Controlling the density of TaNb2VC2 (Cm) with the strain along [100] under uniaxial stress: a worked exercise

Our target is a density of 9.04 g/cm³ for TaNb2VC2 (Cm), with a tolerance of 0.01 g/cm³. The quantity to vary is the strain along [100] under uniaxial stress. Calculations are done with PBE in VASP. Only the settings 0, +1.2, +2.4 and +3.6 % are available for the calculations.

Step 1: run at 0 %. The value is 9.14 g/cm³.

We have a value that is too high. It is known that stretching a crystal usually lowers its density. That points the search toward +1.2 %. With +1.2 % we obtain 9.11 g/cm³.

We draw a straight line through the last two results. It meets the target near +4.0 %. We run at +3.6 %, the closest setting, and get 9.04 g/cm³.

That is close enough to 9.04 g/cm³. No further run is needed.

The table that follows repeats each run described above. The runs are given in the order in which they were made.

| strain (%) | density (g/cm³) |
|---|---|
| 0 | 9.14 |
| 1.2 | 9.11 |
| 3.6 | 9.04 |